At which strain along [010] under uniaxial stress does the mean nearest-neighbour distance of Ta6Mo (C2/m) come to 2.771 Å, within 0.001 Å? We settle this by calculations with PBEsol in the unnamed code. Calculations are available only at the following settings: 0, +1, +2 and +3 %.

A first calculation at +1 % yields 2.774 Å. With the result too high, we can rely on a simple physical fact: stretching a crystal usually moves its atoms apart. The setting that this suggests next is 0 %, and it gives 2.771 Å. This is within the tolerance, so the search ends here after two runs.